At what pressure does the band gap of AlN (wurtzite) come to 4.348 eV, within 0.020 eV? To answer this, we carried out PBE calculations with the unnamed plane-wave code. Only the settings 0, 3, 6, 9 and 12 GPa are accessible in these calculations.

The search begins at 0 GPa, with a result of 4.034 eV. Because the first run was made at an extreme setting and its value came out too low, the search can move in one direction only. With 6 GPa, the result is 4.278 eV. A straight line through the last two runs reaches the target at about 7.7 GPa. The nearest available setting is 9 GPa, which gives 4.391 eV. Settings 6 GPa and 9 GPa are adjacent, and their results enclose the target of 4.348 eV. Neither is close enough, however. The best available choice is 9 GPa, which gives 4.391 eV. Drawing a straight line between the two results, one would expect the target near 7.9 GPa.

To make the procedure easier to follow, the runs described above are listed here in the order they were made.

| pressure (GPa) | band gap (eV) |
|---|---|
| 0 | 4.034 |
| 6 | 4.278 |
| 9 | 4.391 |